**Finding the strain along [001] under uniaxial stress that gives SiGe3 (P-4m2) a chosen band gap**

This example asks at which strain along [001] under uniaxial stress the band gap of SiGe3 (P-4m2) equals 0.556 eV, to within 0.003 eV. We answer it by calculations in GPAW 26.7.0 with r2SCAN. Calculations are available only at the following settings: -1, 0, +1 and +2 %.

Our starting point is 0 %, which gives 0.549 eV.
This lies below the target. To learn which way the value moves, we add a run at +1 %, and it gives 0.487 eV.
The direction was wrong, so we go the other way, to −1 %. The result is 0.556 eV.
The result lies within the tolerance, so no further runs are needed.

All the runs discussed so far appear in the table below, listed in the order they were done.

| strain (%) | band gap (eV) |
|---|---|
| 0 | 0.549 |
| 1 | 0.487 |
| −1 | 0.556 |